Ti2N (rutile): determination of the biaxial strain in the (001) plane required for a specified mean nearest-neighbour distance

We require the biaxial strain in the (001) plane that brings the mean nearest-neighbour distance of Ti2N (rutile) to 2.064 Å (tolerance 0.004 Å). Runs were made with MACE at the MACE-MPA-0 level. For this study, calculations are possible at -2.4, -1.6, -0.8 and 0 % and at no other setting.

A first calculation at 0 % yields 2.072 Å. The result stands too high, and stretching a crystal usually moves its atoms apart. On that basis −1.6 % is chosen next and gives 2.036 Å.

The results at −1.6 % and 0 % straddle the target. A run at −0.8 %, in between, gives 2.053 Å. Neither −0.8 % nor 0 % gives a result within tolerance, although the target of 2.064 Å lies between them and no setting sits between the two. The closer of the pair is 0 %, with 2.072 Å. Interpolating linearly gives an estimate of about −0.34 %.